### Matching a set ionisation energy within films with (11-20) faces

Question: which of 11 films with (11-20) faces has an ionisation energy of 7.584 eV, within 0.070 eV? We calculate the ionisation energy with HSE06@PBE in GPAW, one candidate at a time. The geometries come from an earlier relaxation with r2SCAN, not from the method used for the values.

For every candidate, the band gap is available from earlier calculations. They are listed below.

```
candidate        crystal structure    film  band gap (eV)
Ca2TeSe(11-20)                 R3m   9.5 Å            3.2
KInS2(11-20)                  R-3m   5.8 Å            2.7
MgZnO2(11-20)                 P3m1   9.8 Å            3.9
MgZn2Te3(11-20)               P3m1   4.4 Å            3.3
ZnPbS2(11-20)                  R3m   5.8 Å            2.5
Cs4CdAsP(11-20)                R3m  12.4 Å            1.0
MgZnTe2(11-20)                 R3m   6.6 Å            2.7
Ca3SeS2(11-20)               P-6m2   4.0 Å            3.7
AlAs(11-20)               wurtzite  18.0 Å            2.2
KClO3(11-20)                   R3m   8.6 Å            6.7
MgHgTeSe(11-20)                R3m   8.9 Å            2.2
```

Earlier results on films with (11-20) faces link the two properties. Where the band gap is larger, the ionisation energy is mostly higher as well, and this guides which candidate to try.

The first crystal calculated is AlAs(11-20). Result: 5.682 eV. Too low, so we go to a larger band gap: MgZnO2(11-20) (3.9 eV), which gives 7.173 eV. Too low. So next a crystal with a larger band gap: KClO3(11-20), whose band gap is 6.7 eV. It gives 7.537 eV. That fits, so the search stops with this crystal after three runs.